The task is to pick out, from 11 crystals of space group I4/mmm that contain nickel, one that has an elastic constant C11 of 202 GPa within 7 GPa. We calculate the elastic constant C11 for a single candidate at a time with SevenNet-l3i5, run in SevenNet. The volume per atom of each candidate is already known from earlier calculations, and the table below lists it.

\begin{tabular}{lr}
\hline
candidate & volume per atom (Å³) \\
\hline
Co2NiAg & 12.672 \\
FeNi2 & 11.368 \\
Co2NiCu & 11.103 \\
Ni9Sn2Sb & 12.962 \\
FeCo2Ni & 10.627 \\
TaGa2Ni & 15.243 \\
CoNi4Si10 & 13.211 \\
Co4NiGe10 & 14.846 \\
CoNi3 & 10.839 \\
InNi3 & 13.000 \\
Ni4Ir5 & 13.092 \\
\hline
\end{tabular}

A helpful pattern comes from earlier results for crystals of space group I4/mmm that contain nickel: when the volume per atom is larger, the elastic constant C11 is mostly lower. We use this to decide where to look.

For Ni9Sn2Sb, the first candidate, the result is 224 GPa. The result is too high. Following our rule, we turn to Ni4Ir5, which has a larger volume per atom of 13.092 Å³, and obtain 410 GPa. The rule of thumb did not work for Ni4Ir5, whose result lies further from the target. The volume per atom is evidently not the whole story, and we keep searching. Since the result is too high, the next candidate should have a larger volume per atom. TaGa2Ni, at 15.243 Å³, gives 147 GPa. From a linear estimate based on the last two results, the target lies at a volume per atom of about 14.793 Å³. Among those left, Co4NiGe10 is nearest (14.846 Å³) and gives 148 GPa. That falls short of the target, so we move to a smaller volume per atom and calculate CoNi4Si10 (13.211 Å³). The result is 198 GPa. With this result we have found the crystal we were after, and no further calculations are needed. In total, the search for 202 GPa took five runs.